The aim is to determine the biaxial strain in the (110) plane for which SrHfO3 (P4/mbm) attains a band gap of 3.695 eV, within a tolerance of 0.008 eV. The calculations are carried out in GPAW with PBE. Relaxation of the crystal structures had been carried out beforehand with PBEsol. Calculations are available only at the following settings: -4.5, -3, -1.5 and 0 %.

A first calculation at 0 % returns 3.748 eV. At the extreme setting used first, the value was too high. This leaves only the settings on one side to be tried. The run at −3 % gives 3.675 eV.

Linear estimation from the two latest results suggests a setting of about −2.2 %. The nearest one available, −1.5 %, returns 3.717 eV. No available setting meets the tolerance. The target of 3.695 eV lies between the results for the neighbouring settings −3 % and −1.5 %, but neither is close enough. The closer of the two is −3 %, with 3.675 eV. Linear interpolation between the two results reaches the target at about −2.3 %.